At what share of Mg replaced by Cd does the density of MgZnO2 (P3m1) reach 6.3 g/cm³, within 0.1 g/cm³? We answer this with PBEsol calculations in Quantum ESPRESSO. We can carry out calculations at 0, 33.3, 66.7 and 100 %, and at no other settings.

A first calculation at 33.3 % yields 5.0 g/cm³.

The value lies below the target, so a second point at 100 % was calculated to fix the direction. It gives 6.3 g/cm³. This is close enough to 6.3 g/cm³, and the search ends after two runs.